At which strain along [010] under uniaxial stress does the transverse strain of Cu2AgSn (Pm) come to 0.658 %, within 0.060 %? This was answered with PET-MAD-S 1.6 calculations in UPET 0.3.1. Runs were possible only at -1.6, -0.8, +0.8 and +1.6 %.

The search started at +0.8 %, which gave −0.268 %. It is known that a crystal that is stretched in one direction usually shrinks across it. Because the current value was too low, −0.8 % was chosen next. It gave 0.343 %. The last two results, joined by a straight line, pointed to about −1.62 %. The nearest setting was −1.6 %, which gave 0.669 %. This was within the tolerance, and the search for 0.658 % ended after three runs.